### Which of the crystals of three elements has the wanted formation energy

Out of 11 crystals of three elements, I wanted one whose formation energy came to -1.9446 eV/atom within 0.0700 eV/atom. I ran PBEsol calculations in GPAW, one candidate after another.

The table below gives the known mean atomic mass of each candidate.

| candidate | structure | mean atomic mass (u) |
|---|---|---|
| LiAlSi | half-Heusler | 21 |
| AlPO4 | P2_1 | 20 |
| ZrHf3S8 | P-42m | 74 |
| Mn3FeIr12 | Im-3m | 158 |
| GePbO2 | Cmc2_1 | 78 |
| LiAgCl2 | R-3m | 46 |
| FePI | Pmn2_1 | 71 |
| Zr3HfSi4 | Pm | 71 |
| ZnGeTe2 | R-3m | 98 |
| ZnWO4 | P2/c | 52 |
| SrMg4Si3 | P4/mmm | 34 |

Among crystals of three elements, earlier results showed mean atomic mass and formation energy mostly rising together: a higher mean atomic mass usually meant a higher formation energy. This guided the choice.

The search began with AlPO4, for which I got -2.6191 eV/atom. The result fell short, so the next pick was ZnWO4, which has a higher mean atomic mass (52 u). That gave -1.9836 eV/atom. That was within the tolerance of the target, so this crystal was the one I was looking for.